Finding the pressure that gives NaPTeSe (P3m1) a target density

The density of NaPTeSe (P3m1) depends on the pressure, and the task is to find the setting at which it equals 3.805 g/cm³ within 0.020 g/cm³. All calculations use PBEsol in VASP 6.6.1. Only the settings 0, 1.5, 3 and 4.5 GPa are available for the runs.

The first calculation, at 0 GPa, gives 3.499 g/cm³. Pressure raises the density, as is known from physics. With the current value too low, this fixes the side on which the next setting lies, and 3 GPa was therefore run. Its result was 3.817 g/cm³. With this result the target of 3.805 g/cm³ is met within the tolerance, and the search ends.